The question is which of 14 crystals that contain zirconium comes within 0.04 mₑ of an effective electron mass of 0.29 mₑ. Calculations with TPSS in VASP 6.6.1 check one candidate at a time.

Earlier calculations give the minimum direct gap of each candidate:

```
candidate          structure  minimum direct gap (eV)
BaCaZrTiO6             F-43m                      2.5
Sr3Zr2SnO9            P4/mmm                      3.3
BaZrO3      cubic perovskite                      3.5
CaZrO3      cubic perovskite                      3.8
Ba3ZrTi2O9              Amm2                      2.9
BaSrZr2O6              Fm-3m                      3.4
Zr3Si3N8                  R3                      2.5
BaCaZr2O6               Amm2                      3.8
ZrGeO4                  Cmmm                      1.4
Ca2ZrPbO6             P4/mmm                      1.5
SrCaZrTiO6             F-43m                      2.5
Zr2HfTiO8                 P1                      2.9
ZrAl2PbO6                R32                      2.8
ZrGeO4                 P-4m2                      1.0
```

The choice follows a trend seen in earlier results for crystals that contain zirconium. Those with a larger minimum direct gap mostly have a larger effective electron mass.

We start with ZrAl2PbO6. Its effective electron mass comes out as 1.32 mₑ.

The value is too high. Next comes ZrGeO4 (Cmmm), with a smaller minimum direct gap of 1.4 eV, and it gives 0.35 mₑ.

Since the value is too high, we choose ZrGeO4 (P-4m2), whose minimum direct gap is smaller at 1.0 eV. Its result is 0.24 mₑ.

No candidate is left to try in the range that matters. The rule guiding the search, together with the results so far, puts the minimum direct gap of the wanted crystal between 1.0 eV and 1.4 eV. The closest value so far is 0.24 mₑ, for ZrGeO4 (P-4m2). The search ends here.